Among 12 crystals that contain calcium, we search for one with a band gap of 2.255 eV, within 0.300 eV. Candidates are calculated one at a time with PBE0@PBE in GPAW. The underlying structures come from a prior relaxation with PBE.

Known values of the mean atomic mass for the candidates:

| candidate | structure | mean atomic mass (u) |
|---|---|---|
| Ca2HfSnO6 | Fm-3m | 47.3 |
| K2Ca2SbAs | P4mm | 59.2 |
| Sr2CaMoO6 | Fm-3m | 40.7 |
| CaMg2As2 | P-3m1 | 47.7 |
| CaLiInF6 | P-31c | 30.6 |
| CaHfMoO6 | F-43m | 45.6 |
| CaHfAl2O6 | R32 | 36.9 |
| Cs2Ca2Br3Cl3 | P-3m1 | 69.2 |
| CaF2 | Pnma | 26.0 |
| CaCdF4 | P4/mmm | 38.1 |
| CaMgF4 | Pmn2_1 | 23.4 |
| K2Ca2BiAs | P4mm | 73.7 |

The choice is guided by earlier results for crystals that contain calcium: where the mean atomic mass is higher, the band gap is mostly smaller.

The search begins with CaHfMoO6, at 3.783 eV. Since the value exceeds the target, CaMg2As2 follows, with a higher mean atomic mass (47.7 u) and a result of 2.626 eV. Too high, so we move to a higher mean atomic mass: K2Ca2SbAs, with 59.2 u, gives 2.602 eV. The result is too high. Next is Cs2Ca2Br3Cl3, whose mean atomic mass is higher (69.2 u), giving 6.336 eV. The result for Cs2Ca2Br3Cl3 moved away from the target, against the rule of thumb, so the mean atomic mass does not decide alone. The search continues. To lower the result, K2Ca2BiAs is chosen for its higher mean atomic mass of 73.7 u. It gives 2.088 eV. This crystal satisfies the target within tolerance and is the one sought.